**Screening crystals that contain selenium for a target formation energy**

The search covers 10 crystals that contain selenium. Sought: a formation energy of −0.7650 eV/atom within 0.0200 eV/atom, calculated with RPBE+D3 in GPAW 26.7.0, one candidate per run. Each candidate's mean atomic mass is already available:

| candidate | structure | mean atomic mass (u) |
|---|---|---|
| GaSe | P6_3mc | 74 |
| GaSe | zinc blende | 74 |
| GaSe | rock salt | 74 |
| GaSe | P6_3/mmc | 74 |
| AlInSe3 | Cc | 76 |
| AlGaSe3 | Cc | 67 |
| Al2GaInSe6 | P1 | 71 |
| InSe | R3m | 97 |
| GaSe | R3m | 74 |
| GaTlTeSe | R3m | 120 |

Earlier results for crystals that contain selenium show that a higher mean atomic mass mostly goes with a higher formation energy. This guides the choice of the next candidate.

The first candidate, GaSe (P6_3mc), gives −0.6245 eV/atom. Since the value is above the target, AlGaSe3 follows, with its lower mean atomic mass of 67 u. It gives −0.7533 eV/atom. This crystal meets the target within tolerance, found after two runs. End of search.